### A screen of films with (110) faces by work function

The aim is to find, among 14 films with (110) faces, a crystal with a work function of 3.967 eV within 0.040 eV. Candidates are calculated one after another with PBEsol in VASP. For each candidate, the mean nearest-neighbour distance is already available from earlier calculations.

\begin{tabular}{lrrr}
\hline
candidate & crystal structure & film & mean nearest-neighbour distance (Å) \\
\hline
TaFeSb(110) & half-Heusler & 8.3 Å & 2.45 \\
LiCdAg2(110) & Heusler & 6.9 Å & 2.72 \\
Ta2CoMo(110) & Heusler & 8.8 Å & 2.60 \\
AlNi(110) & CsCl type & 14.2 Å & 2.45 \\
Mg2ZnPd(110) & P4/mmm & 4.5 Å & 2.70 \\
CoNiB2(110) & Amm2 & 5.2 Å & 1.92 \\
ZrSi2(110) & Cmcm & 7.1 Å & 2.51 \\
NiSi(110) & Pmmn & 11.0 Å & 2.31 \\
TiNb(110) & I4\_1/amd & 6.8 Å & 2.70 \\
NbAlRu2(110) & P4/mmm & 6.5 Å & 2.59 \\
TaNbMo2(110) & Heusler & 6.8 Å & 2.73 \\
VNiSi(110) & half-Heusler & 5.7 Å & 2.29 \\
NiMoSi(110) & half-Heusler & 5.9 Å & 2.35 \\
InSn2(110) & – & 12 Å, In at the surface & 2.99 \\
\hline
\end{tabular}

Within films with (110) faces, those with a larger mean nearest-neighbour distance have mostly shown a smaller work function in earlier results, and this guides the search. We start with Ta2CoMo(110), which gives 4.702 eV. The result lies above the target. The next candidate therefore has a larger mean nearest-neighbour distance: InSn2(110), at 2.99 Å, which gives 3.947 eV. This crystal is the one that was looked for, and the search ends here.